Finding a crystal with a given Fermi velocity among crystals of two elements

One candidate at a time, the Fermi velocity is calculated with PBEsol in SIESTA until one of 12 crystals of two elements gives 5.08 ×10⁵ m/s within 0.30 ×10⁵ m/s.

Known volume per atom per candidate, taken from previous calculations:

| candidate | structure | volume per atom (Å³) |
|---|---|---|
| NiSe | P4_2/mmc | 18.000 |
| TiCo | CsCl type | 12.755 |
| Al3Ag | Cu3Au type | 16.389 |
| CoCu2 | I4/mmm | 11.047 |
| Nb3Au | Cmmm | 17.322 |
| ReW3 | Immm | 15.482 |
| ScAs | NiAs type | 20.590 |
| In2Ni | CdI2 type | 18.710 |
| TiAl3 | I4/mmm | 15.615 |
| TiCu | NiAs type | 15.600 |
| AsTe2 | CdI2 type | 27.817 |
| InS | rock salt | 22.251 |

Guide for the search: in crystals of two elements, earlier results pair a larger volume per atom mostly with a higher Fermi velocity. First candidate: Nb3Au, with a Fermi velocity of 4.66 ×10⁵ m/s. Since the value is below the target, NiSe follows, with its larger volume per atom of 18.000 Å³. It gives 1.95 ×10⁵ m/s. The result for NiSe moved away from the target, against the rule of thumb. The volume per atom is not all that counts. A larger volume per atom should raise the result. Candidate InS (22.251 Å³) gives 7.77 ×10⁵ m/s. A straight line through the last two results puts the target at a volume per atom of about 20.286 Å³. Nearest among those left: ScAs (20.590 Å³), giving 4.94 ×10⁵ m/s. The target was 5.08 ×10⁵ m/s, and this crystal meets it. Search stopped after four runs.